The task is to bring the electron affinity of CdZnS2 (R3m) to 4.25 eV, within 0.03 eV, by changing the thickness of a film with (11-20) faces. Each run is an LDA calculation in CP2K. Only a fixed set of settings can be used. These are 3.9, 5.9, 7.9 and 9.8 Å.

Our first calculation is at 3.9 Å. It yields 3.75 eV. The first setting lies at the end of the range. Its value is too low. So the search continues on the one side that is left, with 7.9 Å. This gives 4.18 eV. The step helped, but too little. A run further on, at 9.8 Å, gives 4.25 eV. The value matches 4.25 eV within the tolerance, and no further run is needed.